Which of 11 films with (10-10) faces that contain arsenic has a minimum direct gap of 1.01 eV, within a tolerance of 0.04 eV? To answer this, the minimum direct gap of individual candidates is calculated in turn with PBEsol in VASP.

The mean nearest-neighbour distance of each candidate is known from earlier calculations and is listed in the following table.

| candidate | crystal structure | film | mean nearest-neighbour distance (Å) |
|---|---|---|---|
| GaAs(10-10) | – | 10 Å, As at the surface | 2.423 |
| Ga3SbAs2(10-10) | – | 10 Å, Sb at the surface | 2.467 |
| Ga2SbAs(10-10) | – | 8 Å, As at the surface | 2.488 |
| Al4As3P(10-10) | – | 14 Å, P at the surface | 2.397 |
| Al6SbAs5(10-10) | P31m | 6.1 Å | 2.450 |
| NaSrAs(10-10) | P-62m | 20.2 Å | 3.014 |
| InAs(10-10) | wurtzite | 3.7 Å | 2.600 |
| Ga3AsP2(10-10) | – | 10 Å, As at the surface | 2.346 |
| Li6SbAs(10-10) | R-3m | 6.5 Å | 2.520 |
| Ga5InAs6(10-10) | P31m | 18.2 Å | 2.452 |
| Ga3Sb2As(10-10) | – | 11 Å, As at the surface | 2.536 |

In selecting candidates, use is made of the observation, based on earlier results for films with (10-10) faces that contain arsenic, that a larger mean nearest-neighbour distance is mostly associated with a smaller minimum direct gap. For Al4As3P(10-10), the first crystal considered, the minimum direct gap comes out as 1.64 eV. Since the result exceeds the target, the next candidate is chosen with a larger mean nearest-neighbour distance. This is Ga3Sb2As(10-10), with a mean nearest-neighbour distance of 2.536 Å, and its calculation yields 0.55 eV. Drawing a straight line through the two most recent results, the target corresponds to a mean nearest-neighbour distance of roughly 2.477 Å. Among the candidates left, Ga3SbAs2(10-10), with 2.467 Å, lies closest, and its calculation gives 0.35 eV. This departs from the rule of thumb: the result for Ga3SbAs2(10-10) lies further from the target, so factors other than the mean nearest-neighbour distance must also play a part. To raise the result, a candidate with a smaller mean nearest-neighbour distance is selected, namely Al6SbAs5(10-10) (2.450 Å). It yields 1.05 eV. As this value is within the tolerance of the target, the search is concluded, and this crystal is the one sought.